### Si3Sn (P3m1): biaxial strain in the (0001) plane required for a given elastic constant C11

Objective: an elastic constant C11 of 134.0 GPa ± 0.6 GPa for Si3Sn (P3m1), reached by adjusting the biaxial strain in the (0001) plane. Method: PBEsol, run in Quantum ESPRESSO 7.5. The available settings are limited to -2.4, -1.6, -0.8 and 0 %, and no runs are possible in between.

Run 1 at 0 %: 128.9 GPa. With -0.8 %, the next run gives 132.9 GPa. This follows from the first run, which used the outermost setting and returned a value that was too low, so only one side of the range was left to search. Correct direction, insufficient step. Continuing to -1.6 % gives 135.8 GPa. Neither -1.6 % nor -0.8 % gives a result within tolerance, although the target of 134.0 GPa lies between them and no setting exists in between. The better of the two is -0.8 %, at 132.9 GPa. A linear estimate places the target at approximately -1.10 %.